Crystals of space group Pmmm that contain bromine selected by their band gap

We ask which of 8 crystals of space group Pmmm that contain bromine has a band gap of 1.680 eV, within 0.100 eV. The band gap is calculated with r2SCAN in GPAW 26.7.0, one candidate at a time. Before these calculations, the crystal structures had been relaxed with PBEsol. The table below lists the mean atomic mass of each candidate, which is already known.

| candidate | mean atomic mass (u) |
|---|---|
| CsGeI2Br | 108 |
| MgAgHBr2 | 59 |
| CsSnI2Br | 117 |
| Cs2GeSnI4Br2 | 112 |
| RbMgHBr2 | 54 |
| CsPbI2Br | 135 |
| KMgHBr2 | 45 |
| Cs2GeSnBr3Cl3 | 80 |

Earlier results for crystals of space group Pmmm that contain bromine show that those with a higher mean atomic mass mostly have a smaller band gap. This trend guides the choice among the candidates. A first calculation on KMgHBr2 yields 4.813 eV. Since the value is too high, we move to a crystal with a higher mean atomic mass, namely CsGeI2Br at 108 u. Its result is 1.611 eV. With 1.611 eV, CsGeI2Br meets the target of 1.680 eV, and the search ends after two runs.